The surface energy of Pt2Ir (Immm) depends on the thickness of a film with (001) faces. Which thickness of a film with (001) faces gives 1.879 J/m², within 0.008 J/m²? PBE calculations in VASP 6.6.1 are used to find out. Runs are available only at 4.2, 8.3, 12.5 and 16.7 Å.

Run 1 at 8.3 Å gives 1.943 J/m².

The result is too high. One point does not give a direction. So the next run is at 16.7 Å, giving 1.859 J/m².

The target lies between the results at 8.3 Å and 16.7 Å. So the next run is at 12.5 Å, between them. It gives 1.880 J/m².

This meets the target of 1.879 J/m². No further runs.